The search looked for a Young's modulus of 76.2 GPa, within 1.0 GPa, among 8 crystals that contain zinc. Each candidate was calculated in turn in Quantum ESPRESSO at the LDA level. The following table lists the volume per atom of every candidate, as obtained in earlier calculations.

<table>
<tr><th>candidate</th><th>volume per atom (Å³)</th></tr>
<tr><td>ZnSe (zinc blende)</td><td>21.5</td></tr>
<tr><td>Zn4TeSe3 (P-43m)</td><td>22.9</td></tr>
<tr><td>Zn4Te3Se (P-43m)</td><td>25.6</td></tr>
<tr><td>ZnS (zinc blende)</td><td>18.5</td></tr>
<tr><td>ZnTe (wurtzite)</td><td>27.0</td></tr>
<tr><td>Zn4TeO7 (F-43m)</td><td>13.0</td></tr>
<tr><td>ZnO (wurtzite)</td><td>11.4</td></tr>
<tr><td>ZnCd2Te2Se (P3m1)</td><td>29.2</td></tr>
</table>

For crystals that contain zinc, earlier results indicated that the Young's modulus was mostly lower where the volume per atom was larger. This rule guided the search.

1. First, Zn4TeO7 was taken, giving a Young's modulus of 86.2 GPa.
2. Since the value exceeded the target, the next candidate was ZnS, with a larger volume per atom of 18.5 Å³. Its result was 97.3 GPa.
3. The result for ZnS moved away from the target, against the rule of thumb, so the volume per atom was not all that counted. To bring the value down, Zn4Te3Se was calculated next, its volume per atom being 25.6 Å³ and thus larger. The result was 70.2 GPa.
4. The straight line through the last two points reached the target at a volume per atom near 24.0 Å³. The next candidate was therefore Zn4TeSe3, whose volume per atom is 22.9 Å³. It gave 76.7 GPa.

The crystal therefore met the requirement, and the search stopped here.